A search of crystals of space group P4/mmm for a prescribed density of states near the Fermi level

The question is which of 10 crystals of space group P4/mmm has a density of states near the Fermi level of 0.270 states/eV per atom, within 0.020 states/eV per atom. The density of states near the Fermi level is calculated for one candidate at a time with r2SCAN in VASP 6.6.1. The following table lists the candidates together with their mean nearest-neighbour distance, taken from earlier calculations.

```json
[
  {"candidate": "BaSrPb2O6", "mean nearest-neighbour distance (Å)": 2.30},
  {"candidate": "TaCo6Mo", "mean nearest-neighbour distance (Å)": 2.50},
  {"candidate": "CoIrSi4", "mean nearest-neighbour distance (Å)": 2.33},
  {"candidate": "Ta2Al5Ru", "mean nearest-neighbour distance (Å)": 2.71},
  {"candidate": "LiCuH2", "mean nearest-neighbour distance (Å)": 1.81},
  {"candidate": "ZrRuPb2O6", "mean nearest-neighbour distance (Å)": 2.17},
  {"candidate": "FeCo3", "mean nearest-neighbour distance (Å)": 2.46},
  {"candidate": "NiAu2Sn", "mean nearest-neighbour distance (Å)": 2.83},
  {"candidate": "Al2Pt", "mean nearest-neighbour distance (Å)": 2.57},
  {"candidate": "FePd", "mean nearest-neighbour distance (Å)": 2.68}
]
```

Within crystals of space group P4/mmm, those with a larger mean nearest-neighbour distance have in earlier results mostly shown a higher density of states near the Fermi level. The next candidate is chosen with this in mind. ZrRuPb2O6 is calculated first and gives 0.233 states/eV per atom. This is too low, so a crystal with a larger mean nearest-neighbour distance is taken next: BaSrPb2O6, with a mean nearest-neighbour distance of 2.30 Å. It gives 0.173 states/eV per atom. The result for BaSrPb2O6 moved away from the target, contrary to the rule of thumb, so the mean nearest-neighbour distance alone does not determine the outcome. The search continues. Being below the target, the result points to a crystal with a larger mean nearest-neighbour distance. For FeCo3, with 2.46 Å, the calculation gives 0.631 states/eV per atom. A straight line through the two latest results reaches the target at a mean nearest-neighbour distance near 2.33 Å. With 2.33 Å, CoIrSi4 is the nearest remaining candidate and gives 0.284 states/eV per atom. The crystal sought has thereby been found, after four runs in total.